Which of the crystals that contain fluorine has the density we want?

There are 8 crystals that contain fluorine to choose from, and the target is a density of 11.0 g/cm³, within 0.3 g/cm³. Each candidate gets its own PBE calculation in VASP 6.6.1.

Known values of mean atomic mass for all candidates are collected below.

```
candidate    structure  mean atomic mass (u)
V2F        cubic Laves                    40
ScWF             P-6m2                    83
InAgF2           P-3m1                    65
W2IF            P4/mmm                   128
BiF2            I4/mmm                    82
ScTa3F            Cmmm                   121
ZrBeF4           F-43m                    29
YF7              Fm-3m                    28
```

Among crystals that contain fluorine, a higher mean atomic mass has mostly gone together with a higher density in earlier results, and that pattern guides the search. To begin, InAgF2 is calculated. Its density is 5.9 g/cm³. Below the target, then. Next in line is W2IF, chosen for its higher mean atomic mass of 128 u, and it gives 12.2 g/cm³. The last two points suggest, along a straight line, a mean atomic mass near 116 u. Among those left, ScTa3F is closest at 121 u, and its result is 10.5 g/cm³. After three runs, the search ends without a match. Judging by the results so far and the rule that steered the search, the crystal being sought should have a mean atomic mass between 121 u and 128 u, yet none of the untried candidates falls in that range. The nearest result came from ScTa3F, at 10.5 g/cm³.